A search among sheets that contain sulfur for a given electron affinity

To find a crystal among 11 sheets that contain sulfur whose electron affinity equals 4.94 eV within 0.05 eV, we calculated the electron affinity candidate by candidate using LDA in Quantum ESPRESSO 7.5. The structures entering the calculations were taken from an earlier relaxation with r2SCAN.

The following table gives, for each candidate, the band gap known from earlier calculations.

```json
[
  {"candidate": "Hf2Se3S", "band gap (eV)": 0.70},
  {"candidate": "NbS2I2", "band gap (eV)": 1.45},
  {"candidate": "InS", "band gap (eV)": 1.60},
  {"candidate": "NbS2Cl2", "band gap (eV)": 1.64},
  {"candidate": "TiS3", "band gap (eV)": 0.17},
  {"candidate": "Sb2AsPS8", "band gap (eV)": 0.92},
  {"candidate": "ZrSn3S8", "band gap (eV)": 0.60},
  {"candidate": "ZrS3", "band gap (eV)": 1.06},
  {"candidate": "In2SeS", "band gap (eV)": 1.46},
  {"candidate": "W2Te3S", "band gap (eV)": 1.05},
  {"candidate": "NbS2Br2", "band gap (eV)": 1.57}
]
```

The choice of candidates was guided by earlier results for sheets that contain sulfur, in which a larger band gap mostly goes together with a smaller electron affinity.

The search started with NbS2I2, whose electron affinity comes out as 4.27 eV. The value falls short of the target, and we therefore selected Sb2AsPS8, whose band gap of 0.92 eV is smaller. Its calculation gives 4.94 eV. Its value matches the target of 4.94 eV within the tolerance, so this is the crystal that was sought.